Tuning the volume per atom of ZrHfSnSe6 (P3m1) by biaxial strain in the (0001) plane

The question is at which biaxial strain in the (0001) plane the volume per atom of ZrHfSnSe6 (P3m1) reaches 24.785 Å³, within 0.050 Å³. Calculations with PBE+D3(BJ) in VASP answer it. Runs are available only at -1, 0, +1 and +2 %.

Run one is at −1 % and gives 24.424 Å³. The last result was too low. The next setting was chosen on the side indicated by a known effect. That effect is that stretching a crystal usually gives it more volume. With +1 %, the value is 25.162 Å³. The last two runs, joined by a straight line, point to about 0.0 %. The next run is at 0 %, the nearest setting. It gives 24.795 Å³. The target of 24.785 Å³ is reached within the tolerance. The search ends here after three runs.